Problem: which of 12 crystals that contain zirconium has a maximum zone-centre phonon frequency without LO shift of 490 cm⁻¹, within 20 cm⁻¹? The maximum zone-centre phonon frequency without LO shift is calculated for one candidate at a time with r2SCAN in VASP.

From earlier calculations we already have the bulk modulus for every candidate:

```
candidate,structure,bulk modulus (GPa)
ZrTaCN,P4/mmm,296
ZrRh,CsCl type,175
LuZrHf2,Pmm2,89
ZrTaC2,R-3m,283
ZrB2,P6/mmm,243
ZrN,rock salt,265
ZrSi,Cmcm,149
ZrHfN2,P4/mmm,277
ZrC,rock salt,231
ZrHfC2,P4/mmm,241
Zr2CN,P4/mmm,249
ZrNiSi,Pnma,172
```

Earlier results for crystals that contain zirconium show that those with a higher bulk modulus mostly have a higher maximum zone-centre phonon frequency without LO shift. This guides the choice of the next candidate. For ZrC, the first candidate, the result is 404 cm⁻¹. Too low, then. Next is ZrN, whose bulk modulus of 265 GPa is higher, and it yields 489 cm⁻¹. This is the crystal we were looking for, so the search ends.